Aim: find among 13 crystals of two elements one whose maximum zone-centre phonon frequency without LO shift is 330.69 cm⁻¹, within 30.00 cm⁻¹. Candidates are run one by one with PBEsol in VASP. The table below gives the mean nearest-neighbour distance of every candidate, taken from earlier calculations.

| candidate | structure | mean nearest-neighbour distance (Å) |
|---|---|---|
| InPd5 | P-62m | 2.7629 |
| Cr3Ga | Pm-3n | 2.3339 |
| AuRh3 | Cu3Au type | 2.7269 |
| HgPt3 | Cu3Au type | 2.8337 |
| NiCu | P4/mmm | 2.4678 |
| TiO2 | P4_12_12 | 1.8063 |
| Hf3Sn | Fm-3m | 2.9970 |
| LaBi3 | Cu3Au type | 3.4929 |
| AsO2 | C2/c | 1.8566 |
| ZrSe2 | P4_2/nmc | 2.6750 |
| InAu3 | Cu3Au type | 2.9375 |
| CuS2 | Pa-3 | 2.1542 |
| Ni2Pt3 | P-3m1 | 2.4620 |

The choice is steered by earlier results for crystals of two elements, in which mean nearest-neighbour distance and maximum zone-centre phonon frequency without LO shift mostly move in opposite directions, a larger mean nearest-neighbour distance going with a lower maximum zone-centre phonon frequency without LO shift.

A first run on Hf3Sn returns a maximum zone-centre phonon frequency without LO shift of 160.86 cm⁻¹. As the result is below the target, the next candidate should have a smaller mean nearest-neighbour distance. ZrSe2, at 2.6750 Å, comes out at 229.36 cm⁻¹. On a straight line through the last two results, the target would lie at a mean nearest-neighbour distance of roughly 2.1987 Å. Among the remaining candidates CuS2 comes closest, with 2.1542 Å. It gives 507.24 cm⁻¹. The last two results, joined by a straight line, point to a mean nearest-neighbour distance of about 2.4851 Å. Running NiCu (2.4678 Å), the nearest remaining, gives 289.04 cm⁻¹. A straight line through the last two results puts the target at a mean nearest-neighbour distance of about 2.4079 Å. Of those left, Ni2Pt3 (2.4620 Å) is nearest, and it gives 268.01 cm⁻¹. Ni2Pt3 does not follow the rule of thumb: its result is further from the target. Mean nearest-neighbour distance alone is not enough to guide the choice, and we go on. As the result is below the target, the next candidate should have a smaller mean nearest-neighbour distance. Cr3Ga, at 2.3339 Å, comes out at 324.72 cm⁻¹. This crystal meets the target of 330.69 cm⁻¹, so no further candidates need checking.